Our target is a density of states near the Fermi level of 0.236 states/eV per atom, with a tolerance of 0.020 states/eV per atom, somewhere among 11 crystals with the Heusler structure. We calculate the candidates one by one with PBE+SOC in Elk. The crystal structures were relaxed beforehand with PBE, a different method from the one used for these values.

To guide the choice, here is the mean atomic mass of every candidate, known before the search.

| candidate | mean atomic mass (u) |
|---|---|
| LiGa2Ir | 84.65 |
| LiAl2Ir | 63.28 |
| Li2MgSn | 39.22 |
| ZrCu2Hg | 104.73 |
| ZrCu2Ag | 81.55 |
| LiCrRu2 | 65.27 |
| Li2MgHg | 59.69 |
| Li2MgIn | 38.25 |
| ZrCu2Au | 103.82 |
| ZrAlCu2 | 61.32 |
| ZrCdCu2 | 82.68 |

The search is guided by a trend seen in earlier results for crystals with the Heusler structure. Those with a higher mean atomic mass mostly also have a higher density of states near the Fermi level.

The search begins with ZrCu2Au, whose density of states near the Fermi level is 0.598 states/eV per atom. Too high, so we choose a lower mean atomic mass. The next candidate is ZrAlCu2 (61.32 u), which gives 0.323 states/eV per atom. The result is above the target. We move to a crystal with a lower mean atomic mass, Li2MgHg at 59.69 u, and obtain 0.338 states/eV per atom. The result for Li2MgHg moved away from the target, against the rule of thumb, so the mean atomic mass is not all that counts. The search goes on. Since the value is too high, we pick Li2MgSn, whose mean atomic mass is lower at 39.22 u. The calculation gives 0.234 states/eV per atom. This is the crystal the search was looking for.